Our goal is a crystal with an ionisation energy of 6.4 eV, within 0.2 eV, chosen from 15 films that contain strontium. The calculations use HSE06 in the unnamed code, and we run them for one candidate at a time. The table below lists the band gap of each candidate, known from earlier calculations.

| candidate | crystal structure | film | band gap (eV) |
|---|---|---|---|
| Sr3Al2O6(101) | I4/mmm | 11.0 Å | 3.67 |
| SrAlGaSe4(101) | P4/nbm | 4.8 Å | 3.27 |
| Ba2SrS3(001) | Immm | 13.2 Å | 3.01 |
| SrAlGaS4(101) | P4/nbm | 9.2 Å | 3.58 |
| Sr2NF(001) | Fd-3m | 5.3 Å | 1.36 |
| Sr2ZnCu2S2O2(100) | I4/mmm | 7.9 Å | 1.89 |
| SrN6(010) | Fddd | 11.5 Å | 4.79 |
| SrZnO2(010) | Pnma | 6.6 Å | 3.14 |
| SrW2O6(010) | C2/m | 8.8 Å | 2.91 |
| Sr2SnO4(110) | Cmce | 7.8 Å | 3.94 |
| Sr3SiO(001) | Pnma | 3.5 Å | 0.44 |
| Sr2ZnAsP(110) | Cmc2_1 | 16.3 Å | 1.28 |
| SrTa2O6(11-20) | P-31m | 10.6 Å | 5.88 |
| SrS3(100) | Aea2 | 16.9 Å | 2.17 |
| SrAgBiSe3(010) | P2_1/m | 6.3 Å | 1.55 |

Among films that contain strontium, a larger band gap mostly goes together with a higher ionisation energy, as earlier results show. This gives us a useful hint for choosing the next candidate.

First we take Sr2NF(001), for which the ionisation energy is 2.7 eV.

Too low, so next comes SrN6(010) with a larger band gap of 4.79 eV, giving 6.4 eV.

This falls within the tolerance, so the search is complete after two runs, and this crystal is our answer.